To find the pressure giving TiH2 (I4/mmm) a c-axis phonon-limited resistivity at 300 K of 19.8 μΩ cm (tolerance 0.2 μΩ cm), a series of r2SCAN calculations was carried out in the unnamed code. Results can only be obtained for 0, 2.5, 5 and 7.5 GPa.

A first run at 0 GPa yields 21.5 μΩ cm.

With the first result too high at an end of the range, only one side of the settings was left to try. Setting 2.5 GPa came next and yielded 19.8 μΩ cm. That is close enough to the target of 19.8 μΩ cm, and the search stops after two runs.